Which of 13 crystals of four elements has a minimum direct gap of 3.05 eV, to within 0.10 eV? The minimum direct gap is obtained candidate by candidate from MS2 calculations in VASP.

The formation energy of every candidate is known from earlier calculations and is given in the following table.

| candidate | formation energy (eV/atom) |
|---|---|
| Sr2NbAlO6 (Fm-3m) | -3.1361 |
| Y2Tl2S3O (Pm) | -1.8089 |
| Al3InSbP3 (Pmm2) | -0.4397 |
| Al2InSb2As (P3m1) | -0.2080 |
| SiGe2SnO8 (C2/m) | -2.0416 |
| YScAlN3 (C2/m) | -1.5238 |
| Sr2VAlO6 (Fm-3m) | -3.0320 |
| Sr2TaAlO6 (Fm-3m) | -3.2598 |
| Cs2Y2S3O (Pm) | -2.1649 |
| HfSi2GeO8 (I-4m2) | -2.6362 |
| Li2TaAsO6 (P4/m) | -2.0916 |
| LiTa2AgO6 (R3) | -2.4200 |
| Mg4HfTiO8 (P222_1) | -3.1472 |

For crystals of four elements, previous results show a smaller minimum direct gap in most cases where the formation energy is higher. This relation directs the search. The search begins with HfSi2GeO8, whose minimum direct gap comes out as 1.93 eV. This is too low, so a crystal with a lower formation energy is taken next: Sr2TaAlO6, whose formation energy is -3.2598 eV/atom. It gives 3.83 eV. Following a straight line through the two most recent results leads to a formation energy near -3.0038 eV/atom. The next candidate is therefore Sr2VAlO6, at -3.0320 eV/atom, giving 1.57 eV. The last two results, taken on a straight line, point to a formation energy of about -3.1812 eV/atom. The closest remaining crystal, Mg4HfTiO8 with -3.1472 eV/atom, gives 4.05 eV. This is too high, so a crystal with a higher formation energy is taken next: Sr2NbAlO6, whose formation energy is -3.1361 eV/atom. It gives 3.09 eV. This crystal thus meets the target of 3.05 eV within the tolerance and ends the search after five runs.